For InAlN2 (P3m1), which strain along [0001] under uniaxial stress gives a minimum direct gap of 1.142 eV, within 0.020 eV? We answer this with calculations in SIESTA, using PBEsol. Only the settings -4.5, -3, -1.5 and 0 % are available for calculation.

Starting at 0 %, we obtain 1.025 eV. With the first run already at an end of the range and its value too low, there was just one direction left to go. Moving that way to -1.5 % gave 1.148 eV. That is close enough to the target to count, and the search ends here.